The strain along [0001] under uniaxial stress is sought at which AlGaSbAs (R3m) has a volume per atom of 25.699 Å³, with a tolerance of 0.030 Å³. Calculations with PBEsol in VASP 6.6.1 decide the question. Only the settings -2, -1, 0, +1 and +2 % can be computed.

The first run, at −1 %, gives 25.569 Å³. Present result: too low. Relevant relation: stretching a crystal usually gives it more volume. Next setting: +1 %. Result at +1 %: 25.873 Å³. The linear estimate based on the last two runs is −0.1 %. At 0 %, the nearest setting available, the result is 25.719 Å³. With this result the target of 25.699 Å³ is reached within the tolerance, and the search stops.

Every run from the preceding description appears in the table below, in sequence.

| strain (%) | volume per atom (Å³) |
|---|---|
| −1 | 25.569 |
| 1 | 25.873 |
| 0 | 25.719 |